## Tuning the density of MnNF (Pmn2_1) by strain along [001] under uniaxial stress

I searched for the strain along [001] under uniaxial stress that gave MnNF (Pmn2_1) a density of 4.659 g/cm³ within 0.005 g/cm³, calculating each setting with PBEsol in VASP. I was limited to runs at -2, -1, 0, +1 and +2 %, so no intermediate settings were tried.

The first run, at 0 %, gave 4.629 g/cm³.

With the result too low, I used the fact that stretching a crystal usually lowers its density to pick the side of the next step. −1 % gave 4.657 g/cm³. That was within the tolerance of the target, so the search stopped there.